**Screening crystals of space group P3m1 by effective hole mass**

We search 9 crystals of space group P3m1 for an effective hole mass of 0.29 mₑ, within 0.02 mₑ, using mBJ calculations in VASP 6.6.1, one candidate after another. Before these calculations, the structures had been relaxed with another method, PBEsol.

The table below lists the band gap of every candidate, taken from earlier calculations.

```
candidate	band gap (eV)
Al3SbAsP	1.131
Mg4Te2SeS	2.899
ZnHgS2	1.687
Zn2CdS3	2.970
YScGaN3	1.733
Cd2HgTe2Se	0.758
ZnBe3Se2S2	4.141
SiC	2.710
Mg2HgTe3	1.220
```

Among crystals of space group P3m1, earlier results show that a larger band gap mostly goes with a larger effective hole mass. We use this to choose the next candidate.

As a first candidate, SiC gives 0.57 mₑ. Too high. A smaller band gap is needed, so Al3SbAsP (1.131 eV) is next, giving 0.30 mₑ. The search among the candidates therefore ends with this crystal, whose result lies within the tolerance.